The task in this entry is to find the share of Ga replaced by Sn at which the lattice parameter a of GaAg3 (R-3m) comes to 5.9357 Å, with a tolerance of 0.0100 Å. I use r2SCAN in the unnamed plane-wave code. I can only run calculations at the following settings: 0, 33.3, 66.7 and 100 %.

I start at 33.3 % and obtain 5.8688 Å. This lies too low, but from one point I cannot tell which way the setting should move. A second run at 66.7 % gives 5.9321 Å. With this value inside the tolerance, the search is complete after two runs.